For AlPbH2O2F3 (P-1) we search for the biaxial strain in the (001) plane that gives a density of 5.26 g/cm³ within 0.02 g/cm³. Each run is a CHGNet 0.3.0 calculation in the chgnet package. Only -2.4, -1.2, 0, +1.2 and +2.4 % are available as settings for a run.

Our first setting is 0 %. It gives 5.23 g/cm³. The current result is too low. It helps to recall that stretching a crystal usually lowers its density. Following that, we moved to −2.4 %, with a result of 5.38 g/cm³.

With the target bracketed by the runs at −2.4 % and 0 %, −1.2 % is the natural next choice. It gives 5.31 g/cm³. We stop here with no setting that works. The results for −1.2 % and 0 % lie on either side of 5.26 g/cm³, and these two settings are next to each other, so there is nothing in between to try. Neither is within the tolerance. The closest is 0 %, giving 5.23 g/cm³, and a straight line between the two results crosses the target at about −0.4 %.

The table below collects every run mentioned so far, kept in the order it was carried out.

```
strain (%)	density (g/cm³)
0	5.23
-2.4	5.38
-1.2	5.31
```